# Determination of the biaxial strain in the plane normal to [001] that gives Ta (bcc) a specified energy above the undeformed crystal

The objective is an energy above the undeformed crystal of 10 meV/atom for Ta (bcc), to within 1 meV/atom, by adjusting the biaxial strain in the plane normal to [001]. Each run is an r2SCAN calculation in the unnamed code. Calculations are available only at the following settings: +0.5, +1, +1.5, +2, +2.5 and +3 %.

An initial run is made at +1.5 % and gives 6 meV/atom.

The value so far is too low. Since the energy rises as the crystal is deformed further, the next run uses +2 %, which gives 10 meV/atom. The result agrees with the target of 10 meV/atom within the tolerance, so no further runs are needed.